Calculations with PBEsol in the unnamed plane-wave code were used to determine at which strain along [010] under uniaxial stress the phonon-limited resistivity at 300 K of TiSi2 (Fddd) comes to 11.6 μΩ cm, within 0.1 μΩ cm. Runs are available at -1.5, -0.75, 0, +0.75 and +1.5 % and at no other settings, which means the setting in question can only be one of these.

Starting at 0 %, the calculation gives 10.9 μΩ cm. As the result is too low and the direction of change is not yet known, the next run is placed at +0.75 %, which yields 11.2 μΩ cm.

Drawing a straight line through the two most recent points puts the target at roughly +1.75 %, and the run at +1.5 %, the nearest available setting, yields 11.6 μΩ cm. The result is within the tolerance of the target, which concludes the search.